## Finding a crystal with a required band gap among crystals that contain molybdenum

The task is to find, among 8 crystals that contain molybdenum, a crystal whose band gap is 1.594 eV, allowing a deviation of 0.070 eV. We calculate the candidates one after another with PBE0@PBE in GPAW 26.7.0. Before these calculations were made, the structures were relaxed with r2SCAN+rVV10. The following table lists the known mean atomic mass of each crystal.

| candidate | structure | mean atomic mass (u) |
|---|---|---|
| W3MoSe8 | P-6m2 | 106.6 |
| W3MoS8 | P-6m2 | 75.3 |
| Mo4Te7Se | P3m1 | 113.0 |
| MoO3 | Pnma | 36.0 |
| W3MoO8 | P-6m2 | 64.6 |
| WMo3Te7Se | P3m1 | 120.3 |
| Hg2MoO4 | C2/c | 80.2 |
| W3MoTe8 | P-6m2 | 139.0 |

Within crystals that contain molybdenum, earlier results show that the band gap is mostly smaller when the mean atomic mass is higher. This observation guides the choice that follows.

1. To begin with, we calculate MoO3 and find a band gap of 4.245 eV.
2. Because this is too high, the next run is for WMo3Te7Se, a crystal with a higher mean atomic mass (120.3 u). It yields 1.614 eV.

This is the crystal we were looking for, and the search ends here after two runs.